Elastic constant C11 among crystals that contain tin

For 11 crystals that contain tin, the elastic constant C11 is calculated successively with SevenNet-l3i5 in SevenNet until one is found with a value of 277.12 GPa, within 8.00 GPa.

Previous calculations have established the volume per atom of each candidate, and these values are summarized in the table.

| candidate | structure | volume per atom (Å³) |
|---|---|---|
| Ba3TiSn2O9 | P-3m1 | 14.140 |
| Cu2AuSn | P-6m2 | 18.157 |
| Zr2SnPbO6 | P4/mmm | 14.849 |
| Si3Ge5Sn2 | I-4m2 | 24.588 |
| Sc2Sn2O7 | Fd-3m | 12.143 |
| Zr10AlCd6Sn | P-31m | 21.978 |
| Co6HgSn | R-3m | 13.096 |
| Cu3AuSn4 | P-3m1 | 20.348 |
| GaNi6Sn | P-6m2 | 12.213 |
| ZrSnSe3 | R3m | 30.840 |
| Co3Ag3Sn2 | R3m | 15.874 |

The choice of candidates rests on earlier findings for crystals that contain tin, according to which their volumes per atom and elastic constants C11 mostly vary in opposite directions. The first calculation concerns ZrSnSe3 and yields an elastic constant C11 of 69.08 GPa. The value lies below the target. The next candidate is therefore Cu2AuSn, with a smaller volume per atom of 18.157 Å³, and its calculation yields 86.21 GPa. As the result is too low, Sc2Sn2O7 is chosen next, its volume per atom of 12.143 Å³ being smaller. It produces 332.83 GPa. According to a straight line through the two most recent results, the target corresponds to a volume per atom of about 13.502 Å³. The candidate closest to this value is Co6HgSn, with 13.096 Å³, and it produces 269.45 GPa. This crystal thus satisfies the condition of the search, which ends here.